Calculations with PBEsol in VASP 6.6.1 are carried out at several values of the strain along [100] under uniaxial stress until the maximum atomic spin moment of MnCoSb4 (P2/m) lies within 0.005 μB of 2.054 μB. Runs can be performed only at -2, -1, 0, +1 and +2 %.

The first calculation, at -1 %, yields 2.106 μB. This is too high, and a single run cannot show which way to move, so a second run is made at 0 %. It gives 2.079 μB.

The straight line through the two most recent results meets the target at about +0.9 %. The nearest possible setting is +1 %, and it gives 2.052 μB. That result lies within the tolerance, and the search is complete.

The complete sequence of runs is tabulated below.

| strain (%) | max. spin moment of an atom (μB) |
|---|---|
| -1 | 2.106 |
| 0 | 2.079 |
| 1 | 2.052 |